Finding the pressure that gives HgS (P3_221) a chosen effective hole mass

My aim was to find the pressure for which the effective hole mass of HgS (P3_221) comes to 1.10 mₑ with an accuracy of 0.01 mₑ. I did this with HSE06+D3 in VASP. I could only run the calculations at 0, 0.5, 1 and 1.5 GPa.

I started at 1 GPa and got 1.04 mₑ. With the value too low and only one point so far, I needed a second run to see the trend. At 1.5 GPa I got 1.00 mₑ. I had moved in the wrong direction, so my next run was at 0.5 GPa, on the other side. The result was 1.10 mₑ. That is close enough to the target of 1.10 mₑ, and the search ended after three runs.

The runs I made, listed in the same order as I did them, are shown in this table.

| pressure (GPa) | hole mass (mₑ) |
|---|---|
| 1 | 1.04 |
| 1.5 | 1.00 |
| 0.5 | 1.10 |